We search for the biaxial strain in the (10-10) plane that brings the minimum direct gap of GaN (wurtzite) to 1.70 eV ± 0.02 eV. All runs use PBE in VASP. Calculations can be done at 0, +0.8, +1.6 and +2.4 % only.

We start at +2.4 %. The result is 1.31 eV. The starting setting was at the edge of the range, and its value is too low. So the search can only move one way. Next is +0.8 %, with a result of 1.58 eV. A linear estimate from the last two runs puts the target near +0.09 %. We run at 0 %, the closest setting, and get 1.71 eV. The value 1.71 eV at 0 % meets the target of 1.70 eV. This took three runs.

The following table gives every run in sequence.

| strain (%) | minimum direct gap (eV) |
|---|---|
| 2.4 | 1.31 |
| 0.8 | 1.58 |
| 0 | 1.71 |